I want the biaxial strain in the (001) plane at which the volume per atom of BaSrHfTiO6 (P4/nmm) reaches 13.512 Å³, within 0.020 Å³. I calculate it with PBE in the unnamed code. The available settings are -2.25, -1.5, -0.75 and 0 %, and nothing in between.

At 0 % the result is 13.650 Å³. The value so far is too high. Since stretching a crystal usually gives it more volume, I moved to −0.75 %, which gave 13.503 Å³. That meets the target of 13.512 Å³, and I end the search.